We search for the pressure at which the net spin moment per atom of Ni3Pd (Fm-3m) reaches 0.413 μB within 0.005 μB, computing each run with LDA in FLEUR. We take the crystal structures as relaxed with PBE and do not relax them again. Runs are possible only at 0, 2.5, 5 and 7.5 GPa, and the search therefore stays within this set.

Starting at 0 GPa, we find 0.468 μB. The value from the first run is too high. That run used an extreme setting, so the search moves to the one side left open and tries 5 GPa. The result is 0.413 μB. With this result inside the tolerance around the target of 0.413 μB, the search concludes after two runs.